The goal is an effective electron mass of 0.119 mₑ, within 0.020 mₑ. There are 10 crystals of space group C2 to choose from, and each is calculated with PBEsol in VASP only when needed. Before starting, look at the band gap of the candidates, which earlier calculations provide:

| candidate | band gap (eV) |
|---|---|
| K6HS2Cl | 2.227 |
| AlGaCu2Se2S2 | 0.885 |
| Zn2Cd2Te3Se | 0.764 |
| Li2Ga2TeO3 | 1.881 |
| Na6HS2Cl | 2.554 |
| Li6HS2Cl | 3.142 |
| Al6Sb2AsP3 | 0.876 |
| AlGa3InAs5 | 0.415 |
| AlIn3Hg2Te8 | 0.608 |
| KNa2Ti2AgO6 | 1.847 |

For crystals of space group C2, the band gap and the effective electron mass mostly rise together in earlier results, with a larger band gap going with a larger effective electron mass. The choice below follows this. The search begins with KNa2Ti2AgO6, whose effective electron mass is 0.634 mₑ. That is too high, so the next candidate should have a smaller band gap: AlGa3InAs5, with 0.415 eV. It gives 0.031 mₑ. A straight line through the last two results puts the target at a band gap of about 0.624 eV. Among the candidates left, AlIn3Hg2Te8 comes nearest (0.608 eV), and it gives 0.073 mₑ. The last two results, joined by a straight line, point to a band gap of about 0.819 eV. Of those left, Zn2Cd2Te3Se with 0.764 eV is nearest. It yields 0.066 mₑ. Contrary to the rule of thumb, the result for Zn2Cd2Te3Se lies further from the target, which shows that band gap is not all that matters. We carry on. With the value below the target, AlGaCu2Se2S2 is chosen for its larger band gap of 0.885 eV. It yields 0.127 mₑ. The search among the candidates therefore ends with this crystal, whose result lies within the tolerance.